Looking for the strain along [1-100] under uniaxial stress that puts the mean nearest-neighbour distance of Co3NiSi8 (R-3m) at 2.263 Å to within 0.001 Å, using LDA calculations in CP2K 2026.2. The available settings are limited to -3, -2, -1 and 0 %, and the answer must be sought among these.

Run 1 at 0 % gives 2.266 Å.

−1 % is the next setting to try, since the current value is too high and stretching a crystal usually moves its atoms apart. It comes out at 2.263 Å.

Close enough to 2.263 Å, so we're done.